At which share of Ta replaced by Nb does the maximum zone-centre vibration frequency of TaVN2 (P-6) come to 699.6 cm⁻¹? The tolerance is 1.0 cm⁻¹. To answer this, I ran PET-OMat-S calculations in UPET 0.3.1. Results can be computed for 0, 33.3, 66.7 and 100 %, but not for any other setting.

At 100 %, the first run gives 686.5 cm⁻¹. The first result, taken at the outermost setting, was under the target. The search can only move one way from there, so 33.3 % followed, giving 705.6 cm⁻¹. A linear estimate from the last two runs puts the target near 54 %. The closest setting I can use is 66.7 %. The result there is 699.7 cm⁻¹. This result is within the tolerance of the target. The search ends here.